For Si3Ge2 (R-3m), the biaxial strain in the (11-20) plane is varied until the density reaches 3.315 g/cm³ within 0.010 g/cm³. Each run is a GFN1-xTB calculation in tblite 0.8.0. The data set covers 0, +1.5, +3 and +4.5 % and no intermediate settings.

The search opens with a run at +3 %, which gives 3.209 g/cm³.

So far the result is too low, and stretching a crystal usually lowers its density. This points to 0 % as the next setting. It gives 3.348 g/cm³.

Between 0 % and +3 % the value passes the target. A run at +1.5 %, in that range, gives 3.280 g/cm³.

No setting meets the tolerance. The target of 3.315 g/cm³ lies between the results for 0 % and +1.5 %, which are neighbouring settings, but neither is close enough. The closer one is 0 %, with 3.348 g/cm³. A straight line between the two results reaches the target at about +0.7 %.